At which share of Sb replaced by Bi does the effective electron mass of Sb2S3 (C2/m) reach 0.270 mₑ, within 0.005 mₑ? Calculations with r2SCAN+D3(BJ) in VASP 6.6.1 are used to answer this question. Within this study, a crystal can be computed at 0, 25, 50, 75 and 100 % only.

The first run, at 0 %, gives 0.361 mₑ. With the extreme setting of the first run giving too high a result, every remaining candidate lay on a single side of it. Of these, 25 % was tried next, and the calculation returned 0.306 mₑ. The two latest results, joined by a straight line, suggest about 41 %. At 50 %, the closest available value, the calculation gives 0.288 mₑ. Drawing a straight line through the last two points places the target near 75 %. The run is made at 75 %, the nearest possible setting, and returns 0.282 mₑ. The change was in the right sense but too small, and the search proceeds further, to 100 %, where the result is 0.267 mₑ. With this result inside the tolerance, the search is complete after five runs. An interpolation between the calculated points places the exact value of 0.270 mₑ near 95.0 %.